### TaPtSe4 (P2/m): setting the density by pressure

We look for the pressure that brings the density of TaPtSe4 (P2/m) to 8.96 g/cm³ (tolerance 0.03 g/cm³), calculating with r2SCAN+rVV10 in VASP. Runs are restricted to 0, 1, 2 and 3 GPa, and no other settings can be requested.

A first run at 0 GPa yields 8.36 g/cm³.

The value so far is too low. Since pressure raises the density, the next setting is 1 GPa, which gives 8.60 g/cm³.

Still short of the target, so we continue in the same direction to 3 GPa and get 8.97 g/cm³.

With this result inside the tolerance, the search is complete.